For Ni3Sn2Bi2 (Cm), the task is to tune the biaxial strain in the (010) plane until the volume per atom is 19.892 Å³ to within 0.030 Å³. The calculations were done with MACE-MPA-0 in MACE. The calculations can only be done at -3, -2, -1 and 0 %. Any answer has to come from that set.

Starting at −1 %, the result is 19.699 Å³. The value so far is too low. Since stretching a crystal usually gives it more volume, the next setting to try is 0 %, which gave 19.899 Å³. That's within the tolerance, so the search is done.